We ask at which share of Si replaced by Ga the lattice parameter c of CoNi2PtSi4 (Pm) reaches 5.89 Å, within 0.01 Å, and answer with r2SCAN calculations in VASP 6.6.1. Runs are available at 0, 6.25, 12.5 and 25 % and at no other setting.

The first run, at 0 %, gives 5.79 Å.
Because the first run sits at an extreme setting and falls short of the target, every remaining candidate lies on one side of it. The next run uses 6.25 % and yields 5.82 Å.
The linear estimate from the last two runs points to about 20.8 %, so we run at 25 %, the closest available setting. It yields 5.94 Å.
A straight line through the last two runs reaches the target at about 17.2 %. The nearest available setting, 12.5 %, gives 5.89 Å.
This falls inside the tolerance, and no further run is needed.